### Tuning the lattice parameter a of Ca3ZnCu2O6 (P2/m) by share of O replaced by N

Objective: find the share of O replaced by N at which the lattice parameter a of Ca3ZnCu2O6 (P2/m) reaches 5.630 Å within 0.030 Å. Each run is a PBE calculation in the unnamed code. Runs are available only at the following settings: 0, 4.17, 8.33 and 16.67 %.

The initial calculation at 8.33 % yields 5.075 Å.

Since the value falls short of the target and a single point gives no slope, a run at 4.17 % follows. Result: 5.055 Å.

Reversing direction, the run at 16.67 % gives 5.623 Å.

The tolerance is met. No further runs are made.